Finding the share of Ge replaced by C that gives Si4Ge3Sn (P3m1) the mean nearest-neighbour distance we want

For Si4Ge3Sn (P3m1), we look for the share of Ge replaced by C that brings the mean nearest-neighbour distance to 1.972 Å, within 0.020 Å. Each run uses MACE-MPA-0 in MACE. We can only run calculations at 0, 33.3, 83.3 and 100 %, so those are the settings we have to work with.

We start at 0 % and get 2.433 Å. Starting at an end of the range, we get a value that is too high. That leaves one direction to search in. 83.3 % comes next and gives 2.048 Å. We take a linear estimate through the last two runs: about 100 %. The nearest available setting, 100 %, gives 1.979 Å. We are within the tolerance now, so we can stop. In total it takes three runs.